## Pressure and the lattice parameter c of CoPtO2 (R-3m)

We seek the pressure at which CoPtO2 (R-3m) has a lattice parameter c of 17.685 Å, within 0.003 Å. The answer comes from PBEsol calculations in VASP 6.6.1. The calculations can be done at 0, 1.5, 3, 4.5 and 6 GPa only.

We start at 0 GPa. The result is 17.732 Å. A value that is too high calls for a change of setting. Since pressure usually shortens the lattice parameters, the change went toward 1.5 GPa. This gave 17.715 Å. A linear estimate from the last two runs points to about 4.1 GPa. We run the closest setting, 4.5 GPa, and get 17.683 Å. The target of 17.685 Å is reached at 4.5 GPa, with 17.683 Å.